Finding the pressure that gives InP (zinc blende) a target volume per atom

We ask at which pressure the volume per atom of InP (zinc blende) reaches 24.4 Å³, within 0.1 Å³. We answer this with PBEsol calculations in ABINIT 10.8.3. Calculations are available only at 0, 1, 2 and 3 GPa.

The initial setting is 1 GPa. It yields 25.1 Å³. The result to date is too high. The next step follows from the fact that pressure lowers the volume per atom. Setting 2 GPa gives 24.7 Å³. We draw a straight line through the last two results. It reaches the target at about 2.7 GPa. At 3 GPa, the nearest option, we obtain 24.4 Å³. It matches 24.4 Å³ within the tolerance. The search ends after three runs.